The following runs, performed with PET-MAD-S 1.6 in UPET, seek the strain along [0001] under uniaxial stress that brings the density of Hf3Nb3Al2C4 (P-3m1) to 8.95 g/cm³, with a tolerance of 0.01 g/cm³. Calculations are available only at the following settings: -1.5, -0.75, 0, +0.75 and +1.5 %.

The first run, at 0 %, gives 8.88 g/cm³. So far the result is too low. It is known that stretching a crystal usually lowers its density. The search therefore moves to -0.75 %, which yields 8.92 g/cm³. Linear estimation from the two latest results suggests a setting of about -1.31 %. The nearest one available, -1.5 %, returns 8.95 g/cm³. This is close enough to the target of 8.95 g/cm³ to satisfy the tolerance. The search therefore ends, having required three runs.